# Matching a chosen band gap among crystals of space group R3: a worked exercise

Exercise: search 11 crystals of space group R3 for a band gap of 1.2 eV. The tolerance is 0.1 eV. We calculate one candidate at a time with LDA in CP2K 2026.2. The geometries used here come from an earlier relaxation with PBEsol.

For all candidates, the mean atomic mass is known in advance. The values are as follows.

```
candidate,mean atomic mass (u)
ScFeBi2O6,61.48
YSc2AlO6,30.18
YScIn2O6,45.95
MgHgGeSnO6,51.22
Ga3InO6,42.00
Ti2MnSnO6,36.54
Al4CoNi3,42.87
Al2Ga3InN6,38.50
Cu6Hg3As4S12,66.70
Zr3Si3N8,33.57
FeCuSn2O6,45.28
```

Earlier results give us a guide for crystals of space group R3. In them, the mean atomic mass and the band gap mostly move in opposite directions. So a higher mean atomic mass points to a smaller band gap.

1. We start with Cu6Hg3As4S12. The calculation gives 0.3 eV.
2. This is too low. So we choose a crystal with a lower mean atomic mass: ScFeBi2O6, with 61.48 u. It gives 1.0 eV.
3. Too low. Next comes MgHgGeSnO6, with a lower mean atomic mass of 51.22 u. It yields 1.2 eV.

The result agrees with the target 1.2 eV within the tolerance. The search ends with this crystal after three runs.